Searching crystals of space group Cm for one with the wanted Young's modulus

I went looking among 10 crystals of space group Cm for one with a Young's modulus of 54 GPa (tolerance 4 GPa), running the unnamed code with r2SCAN+D3(BJ) on one candidate after another. The table below lists the mean nearest-neighbour distance of each candidate, which I took from earlier calculations.

| candidate | mean nearest-neighbour distance (Å) |
|---|---|
| TiSn2TeSeS4 | 2.5458 |
| Al4AsP3 | 2.3699 |
| Ga4Te2SeS | 2.4560 |
| Ti3TeS5 | 2.4569 |
| Ga4AsP3 | 2.3572 |
| Sc2AlInN4 | 2.1517 |
| ZrHf2TeSeS4 | 2.5888 |
| In4AsP3 | 2.5540 |
| As3PTe6 | 2.7126 |
| AsP3Te6 | 2.6293 |

Among crystals of space group Cm, a larger mean nearest-neighbour distance has mostly gone with a lower Young's modulus in earlier results. I let that steer which candidate to try. The first crystal I calculated was As3PTe6, which gave 49 GPa. Too low. Next I took AsP3Te6, whose mean nearest-neighbour distance is smaller (2.6293 Å), and got 43 GPa. With AsP3Te6 I ended up further from the target, which the rule of thumb didn't predict. Other factors besides mean nearest-neighbour distance must matter. I kept going. As the last result was too low, the search moved to a smaller mean nearest-neighbour distance and took ZrHf2TeSeS4 (2.5888 Å), giving 53 GPa. That makes this the crystal I was after, matching 54 GPa closely enough.